**Finding the strain along [001] under uniaxial stress that gives Co2Ni3Cu2 (Cm) a desired uniaxial stress**

Calculations with PBEsol in the unnamed plane-wave code are used to determine the strain along [001] under uniaxial stress at which Co2Ni3Cu2 (Cm) reaches a uniaxial stress of 2.847 GPa, allowing a deviation of 0.300 GPa. Calculations are available only at -1.6, -0.8, +0.8 and +1.6 %, so the answer can be given only in terms of these settings.

The search begins at -0.8 %, where the calculation yields -1.401 GPa. The value obtained so far is too low, and since more stretching needs more tensile stress, the next run was placed at +1.6 %, which gave 2.832 GPa. The result is thus within the tolerance, which concludes the search after two runs.